Among 12 crystals of space group Fmm2 that contain chlorine, which one has a band gap of 0.777 eV to within 0.070 eV? I find out by calculating candidates one by one with PBE, in VASP 6.6.1. The volume per atom of each candidate is known from earlier calculations and is listed below.

```
candidate     volume per atom (Å³)
Cd3BrCl3F2                   29.22
Rb2SnBr3Cl3                  34.36
K2WBr3Cl3                    30.39
Cu2PbP2Cl2                   23.45
Cs2AgAuI3Cl3                 39.51
Cu2SnP2Cl2                   22.74
Na3VP2Cl2                    28.80
Cs2Au2Br5Cl                  36.58
Cu2GeP2Cl2                   21.14
Cu3BiP2Cl2                   20.93
Cu3AsP2Cl2                   20.66
Cs2SnI3Cl3                   42.51
```

I choose candidates with the help of earlier results for crystals of space group Fmm2 that contain chlorine: in these, the volume per atom and the band gap mostly rise together, so a larger volume per atom points to a larger band gap.

I start with Cu3BiP2Cl2 and obtain 0.309 eV. That is too low, so I turn to a crystal with a larger volume per atom: Cu2PbP2Cl2, whose volume per atom is 23.45 Å³. It gives 0.000 eV. With Cu2PbP2Cl2 the value moved the wrong way, which shows that volume per atom is not the only factor. I carry on. To bring the value up I take K2WBr3Cl3, whose volume per atom of 30.39 Å³ is larger. It yields 0.000 eV. The result stays under the target, so the next candidate should have a larger volume per atom. For Cs2AgAuI3Cl3, with 39.51 Å³, I get 0.926 eV. Drawing a straight line through the two latest results, I expect the target at a volume per atom of roughly 38.04 Å³. Among those left, Cs2Au2Br5Cl, at 36.58 Å³, is nearest, and I obtain 0.793 eV. This crystal meets the target of 0.777 eV, so the search ends here.